**Ionisation energy across films that contain sulfur and the search for a target value**

Using r2SCAN in VASP, the ionisation energy of 13 films that contain sulfur is calculated one at a time until one comes to 4.42 eV, within 0.07 eV. For reference, these are the mean nearest-neighbour distances of the candidates, known from earlier calculations:

\begin{tabular}{lrrr}
\hline
candidate & crystal structure & film & mean nearest-neighbour distance (Å) \\
\hline
KInS2(11-20) & R-3m & 7.8 Å & 2.68 \\
Pb3Se2S(11-20) & P-3m1 & 6.4 Å & 2.85 \\
HgS(10-10) & wurtzite & 7.2 Å & 2.48 \\
RhSbS(001) & P2\_13 & 9.0 Å & 2.40 \\
SnPb4TeS4(11-20) & R3m & 4.2 Å & 2.72 \\
PbSnS2(010) & Amm2 & 8.2 Å & 2.62 \\
Cd5Te4S(11-20) & R3m & 4.5 Å & 2.68 \\
TiSnS4(110) & Imma & 7.5 Å & 2.39 \\
Pb4TeSeS2(100) & C2/m & 14.0 Å & 2.82 \\
Pb5Se2S3(010) & Immm & 6.1 Å & 2.71 \\
Tl3AsSe2S(010) & Cm & 9.6 Å & 2.62 \\
MgCdS2(11-20) & P3m1 & 4.1 Å & 2.39 \\
ZnPbS2(11-20) & R3m & 5.8 Å & 2.40 \\
\hline
\end{tabular}

What helps here is that, for films that contain sulfur, earlier results show a larger mean nearest-neighbour distance mostly going with a lower ionisation energy. I picked candidates on that basis.

I started with Pb5Se2S3(010), which gave 4.58 eV.

That is too high, so the next candidate has a larger mean nearest-neighbour distance: SnPb4TeS4(11-20), with 2.72 Å. It gave 4.69 eV.

With SnPb4TeS4(11-20), the result went the wrong way, which shows that the mean nearest-neighbour distance doesn't decide everything. I continued the search. Since the result is above the target, I moved to a larger mean nearest-neighbour distance and took Pb4TeSeS2(100) (2.82 Å), which gave 5.53 eV.

The result for Pb4TeSeS2(100) did not follow the rule of thumb and moved away from the target. The mean nearest-neighbour distance is clearly not the only thing that matters, so I kept going. Since the result is above the target, I moved to a larger mean nearest-neighbour distance and took Pb3Se2S(11-20) (2.85 Å), which gave 4.40 eV.

That matches the target of 4.42 eV within the tolerance, so this is the crystal I was looking for. It took four runs to find it.